We want the thickness of a film with (010) faces that brings the electron affinity of Cd3TeSeS (Imm2) to 3.86 eV, allowing 0.03 eV either way. Calculations with PBEsol in GPAW settle this. All calculations start from structures relaxed with PBE. We can only run the calculation at 4.4, 6.6, 8.9 and 11.1 Å.

The first run, at 8.9 Å, gives 4.37 eV. We are above the target but do not yet know which way to go, so we also run at 4.4 Å. That gives 3.86 eV. That is inside the tolerance for a target of 3.86 eV, so we stop after two runs.